# Matching a target density of states near the Fermi level within crystals that contain ruthenium

I search 13 crystals that contain ruthenium for a density of states near the Fermi level of 0.357 states/eV per atom, within 0.020 states/eV per atom, calculating each candidate in turn with PBEsol in FLEUR. Before these calculations, I relaxed the crystal structures with r2SCAN. For every candidate, the mean atomic mass is known in advance and given below.

| candidate | structure | mean atomic mass (u) |
|---|---|---|
| RuWCN | P6_3mc | 78 |
| Al4CoPtRu2 | P4/mmm | 71 |
| RhRu | WC type | 102 |
| TaNbCo5Ru | Pmm2 | 84 |
| Al2CoRu | P4/mmm | 53 |
| Al3Cu4Ru3 | Pm | 64 |
| Ru3Mo2 | P-3m1 | 99 |
| Al4CuRu | P4/mmm | 45 |
| Al3RhRu2 | P4/mmm | 64 |
| Ru3Mo | P6_3/mmc | 100 |
| TiAgRuW | P4mm | 110 |
| AlCoRu | half-Heusler | 62 |
| AlGaRu2 | P4/mmm | 75 |

The choice follows what earlier results show for crystals that contain ruthenium, namely that the density of states near the Fermi level tends to rise with the mean atomic mass.

The search begins with Ru3Mo2. Its density of states near the Fermi level is 0.999 states/eV per atom.

The result is above the target. Next is Al4CuRu, with a lower mean atomic mass of 45 u, which gives 0.345 states/eV per atom.

The result lies within the tolerance, so this crystal is the one sought.